# Matching a transverse speed of sound within crystals that contain manganese

This search goes through 13 crystals that contain manganese until one reaches a transverse speed of sound of 1.55 km/s within 0.08 km/s. Calculations use SevenNet-l3i5 in SevenNet 0.13.0, one candidate at a time. Known values of the mean atomic mass for the candidates:

| candidate | mean atomic mass (u) |
|---|---|
| MnFePd6 (Fm-3m) | 93.7 |
| Mn2CoO3 (P-3m1) | 36.1 |
| MnFeNi (P3m1) | 56.5 |
| MnNiP2 (P-3m1) | 43.9 |
| MnCoB2 (P2_1/m) | 33.9 |
| Ta2MnFe (P4/mmm) | 118.2 |
| V3Mn3Sn2 (Amm2) | 69.4 |
| Ba2MnCdO4 (P4/mmm) | 63.3 |
| Mn8Ru4SiGe3 (P-43m) | 68.1 |
| Mn2HgIr4Ge (R-3m) | 144.0 |
| Mn3Pd (Cu3Au type) | 67.8 |
| Mn3Sb (Cu3Au type) | 71.6 |
| MnCoCu3Pd3 (Pmm2) | 78.0 |

The choice of candidate follows a trend seen in earlier results for crystals that contain manganese: a higher mean atomic mass mostly comes with a lower transverse speed of sound.

The search begins with Mn3Sb, whose transverse speed of sound is 3.22 km/s. Since the value is too high, we choose Ta2MnFe, whose mean atomic mass is higher at 118.2 u. The result is 1.53 km/s. This is the crystal the search was looking for.